## Search of crystals that contain bromine for a wanted elastic constant C13

Calculations with PET-OMAD-S in UPET 0.3.1 were used to find, among 14 crystals that contain bromine, one whose elastic constant C13 is 31.36 GPa, within 1.00 GPa. One candidate was calculated at a time. The table below gives the volume per atom for each candidate, as obtained in earlier calculations.

| candidate | structure | volume per atom (Å³) |
|---|---|---|
| Cs2GeI5Br | I4mm | 39.1 |
| CsKIBr | P4mm | 46.2 |
| LiAlPBr | R3m | 23.5 |
| MgSn2Br6 | P-31m | 30.6 |
| SrHBr | P4/nmm | 20.8 |
| KSn2AsBr2 | P-6m2 | 29.9 |
| Ag3BrCl2 | I4/mmm | 21.1 |
| Ca5Br8Cl2 | P4/n | 26.5 |
| AlSnBrN2 | I-4m2 | 15.5 |
| LuBi2BrO4 | P4/mmm | 16.9 |
| Cs2ScCuBr6 | P4/mmm | 30.5 |
| Sn2SbBr | P-6m2 | 30.8 |
| PbBrF | P4/nmm | 21.7 |
| K4PBr | R-3m | 39.5 |

Earlier results for crystals that contain bromine show that those with a larger volume per atom mostly have a lower elastic constant C13, and this was used to guide the choice of candidates.

1. For KSn2AsBr2, the first candidate, the elastic constant C13 came out as 25.35 GPa.
2. To bring the result up, Ca5Br8Cl2 was taken next, as its volume per atom of 26.5 Å³ is smaller. It gave 18.38 GPa.
3. Against the rule of thumb, Ca5Br8Cl2 took the result further from the target. Evidently the volume per atom is not the only thing that matters, and the search went on. To bring the result up, SrHBr was taken next, as its volume per atom of 20.8 Å³ is smaller. It gave 25.97 GPa.
4. A straight line through the last two results puts the target at a volume per atom of about 16.8 Å³. Of the candidates left, LuBi2BrO4 comes nearest (16.9 Å³), and it gave 31.06 GPa.

With this value the target of 31.36 GPa is reached within the tolerance, and this crystal was taken as the answer after four runs.